At which biaxial strain in the (001) plane does the volume per atom of Ni2AsPS2 (P2_1) come to 14.457 Å³, within 0.040 Å³? Calculations with PET-OMat-S in UPET answer this. Runs are possible at -2, -1, 0, +1 and +2 % only.

The initial setting is 0 %, and the result is 14.839 Å³.

The current value is too high. It is known that stretching a crystal usually gives it more volume. This points the search to -1 %, and the run there gives 14.644 Å³.

By a linear estimate from the last two runs, the target lies at about -2.0 %. At the nearest setting, -2 %, the result is 14.461 Å³.

This result is close enough to 14.457 Å³, and the search ends after three runs.